Which of 14 crystals that contain bromine has a longitudinal speed of sound of 2.9 km/s, within a tolerance of 0.1 km/s? To answer this, the longitudinal speed of sound is computed for each candidate in turn with SevenNet-0 in SevenNet.

For all candidates, the mean atomic mass is available beforehand and appears in the table that follows.

| candidate | mean atomic mass (u) |
|---|---|
| TlPbBr3 (Pnma) | 130.26 |
| Cs3Mg3BrCl8 (Cm) | 55.68 |
| Cs2Sr2BrCl5 (I4/mmm) | 69.82 |
| Zn2PBr (P-6m2) | 60.41 |
| Cs3Mg3Br5Cl4 (P-1) | 67.53 |
| Bi4IBr3O4 (Pm) | 105.54 |
| La2C2BrN4Cl (P-1) | 47.32 |
| RbZn2BBr2O3 (R32) | 48.32 |
| Cs2CdPbBr3Cl3 (Pmmm) | 93.15 |
| Sc3C2Br (P-3m1) | 39.80 |
| CsRb3H2Br2 (I4/mmm) | 68.89 |
| CaMgAsBr (Pmm2) | 54.80 |
| Na5Br4F (I4/mmm) | 45.36 |
| Tl2PBr (P4/mmm) | 129.91 |

The choice of candidates rests on earlier findings for crystals that contain bromine, according to which their mean atomic masses and longitudinal speeds of sound mostly vary in opposite directions. For La2C2BrN4Cl, the first candidate, the longitudinal speed of sound is found to be 4.8 km/s. This result is too high, so a crystal with a higher mean atomic mass is taken next: Bi4IBr3O4, whose mean atomic mass is 105.54 u. It gives 2.1 km/s. The last two results, taken along a straight line, suggest a mean atomic mass near 88.29 u. Among those not yet calculated, Cs2CdPbBr3Cl3 comes closest at 93.15 u. Its result is 2.9 km/s. This crystal is therefore the one sought, and the search concludes.